Goal: a defect formation energy of 3.678 eV, to within 0.200 eV. The candidates are 12 lithium vacancies. SevenNet-l3i5 calculations in SevenNet are run for one at a time. Each candidate has a known outward shift of the neighbours. These values come from earlier calculations and are listed below.

| candidate | crystal structure | defect | mean outward shift of neighbours (Å) |
|---|---|---|---|
| Li4BrCl3 | R-3m | Li vacancy (next to 6 Cl), cell of 31 atoms | 0.08 |
| NaLiTaNbO6 | R3 | Li vacancy, cell of 39 atoms | 0.10 |
| LiAl | R-3m | Li vacancy, +2% biaxial strain in the (111) plane, cell of 31 atoms | -0.10 |
| Li2TaNbO6 | R3 | Li vacancy (site 1 of 2), cell of 39 atoms | 0.11 |
| LiNbO3 | R3c | Li vacancy, cell of 39 atoms | 0.11 |
| NaLiNb2O6 | R3 | Li vacancy, cell of 39 atoms | 0.13 |
| Li3CoN2 | Ibam | Li vacancy (next to 1 Co, 5 Li and 4 N), cell of 23 atoms | -0.09 |
| LiGa2Pd | Heusler | Li vacancy, cell of 31 atoms | -0.18 |
| Li5BrCl4 | Immm | Li vacancy (site 3 of 3), cell of 29 atoms | 0.09 |
| Li16Nb2N8O | R-3 | Li vacancy (next to 6 Li and 4 N), cell of 26 atoms | -0.08 |
| LiCoAs | P4/nmm | Li vacancy, cell of 23 atoms | -0.01 |
| Li2CuS2 | P-4m2 | Li vacancy (site 1 of 2), −1.5% biaxial strain in the (001) plane, cell of 29 atoms | 0.02 |

We can use a trend here. Earlier results for lithium vacancies show that the defect formation energy is mostly higher where the outward shift of the neighbours is larger. This points to the next candidate.

The first candidate is the Li vacancy in LiCoAs. Its defect formation energy comes out at 1.134 eV. Below target, so the search turns to a larger outward shift of the neighbours. The Li vacancy in NaLiNb2O6 has 0.13 Å and gives 4.508 eV. By a straight line through the last two points, the target needs an outward shift of the neighbours near 0.10 Å. The Li vacancy in NaLiTaNbO6 is closest, at 0.10 Å, and gives 4.569 eV. For the Li vacancy in NaLiTaNbO6, the value went the wrong way. So outward shift of the neighbours alone does not decide the result. We continue. As the value lies above the target, the search continued with the Li vacancy in Li2CuS2, which has a smaller outward shift of the neighbours of 0.02 Å and gives 2.897 eV. Linear estimate: outward shift of the neighbours near 0.06 Å. Of the remaining crystals, the Li vacancy in Li4BrCl3 is closest (0.08 Å). The calculation gives 3.494 eV. It meets the tolerance. This crystal is the answer, found after five runs.